I ask which of 9 sheets that contain tellurium has an effective electron mass of 1.10 mₑ, within 0.01 mₑ, and calculate the effective electron mass for one candidate at a time with PBE+D3(BJ) in the unnamed code.

The minimum direct gap of each candidate is known from earlier calculations and is listed below.

```
candidate            form  minimum direct gap (eV)
Sb2Te3           2 layers                      0.4
Ga2TeSe      single layer                      1.3
Bi3SbTe3Se3      2 layers                      0.5
CdMoTeO6         2 layers                      3.2
GaInTe2          2 layers                      1.0
Ga3TlGe4Te4  single layer                      0.4
BiSbTe3          3 layers                      0.4
In2TeSe          2 layers                      0.9
Bi3SbTe5Se       2 layers                      0.5
```

The choice is guided by a trend seen earlier for sheets that contain tellurium. Where the minimum direct gap is larger, the effective electron mass is mostly larger as well. The first candidate is In2TeSe, and its effective electron mass comes out as 0.14 mₑ. The result stays under the target, so the next candidate should have a larger minimum direct gap. For Ga2TeSe, with 1.3 eV, I get 0.16 mₑ. Since the result lies below the target, I choose a candidate with a larger minimum direct gap. It is CdMoTeO6 (3.2 eV), and the result is 1.11 mₑ. With this result the crystal matches the target, and I stop.